**Screening crystals of two elements for a chosen density**

Out of 13 crystals of two elements, which has a density of 6.1 g/cm³, within 0.4 g/cm³? I computed candidates one after another with PBE+D4 in the unnamed plane-wave code. The table gives the mean atomic mass, known beforehand for all candidates.

| candidate | mean atomic mass (u) |
|---|---|
| HfN (rock salt) | 96.25 |
| CdSe (wurtzite) | 95.69 |
| CaO (rock salt) | 28.04 |
| WGe (rock salt) | 128.24 |
| WS2 (P6_3/mmc) | 82.65 |
| MgS (rock salt) | 28.18 |
| PtGe2 (Pnnm) | 113.45 |
| GaN (zinc blende) | 41.87 |
| BAs (zinc blende) | 42.87 |
| MnO (rock salt) | 35.47 |
| MoTe2 (P6_3/mmc) | 117.05 |
| TaSi2 (P6_222) | 79.04 |
| CoO (WC type) | 37.47 |

For crystals of two elements, previous calculations show mean atomic mass and density mostly rising together: a higher mean atomic mass, a higher density. The choice follows from that.

I started with PtGe2. Its density comes out as 10.7 g/cm³. Since the value is too high, the next candidate is TaSi2, whose mean atomic mass is lower (79.04 u). Result: 9.2 g/cm³. Too high. A lower mean atomic mass should help, so GaN (41.87 u) comes next and yields 6.1 g/cm³. It matches 6.1 g/cm³, which ends the search after three runs.